The aim is to find the biaxial strain in the (10-10) plane for which Ga2AsP (P3m1) has a band gap of 1.54 eV, to within 0.02 eV. Calculations with HSE06@PBE, carried out in GPAW, serve this purpose. The calculations rest on crystal structures obtained beforehand by relaxation with PBEsol. Calculations can be performed only at the following settings: -3, -2, -1 and 0 %.

An initial calculation at 0 % yields 1.62 eV. Because the initial run employed an extreme setting and its result exceeded the target, the search can continue in one direction only. The setting −1 % is taken next and yields 1.53 eV. The value falls within the accepted tolerance, which brings the search to an end after two runs. Interpolation between the runs places the exact value of 1.54 eV at about −0.89 %.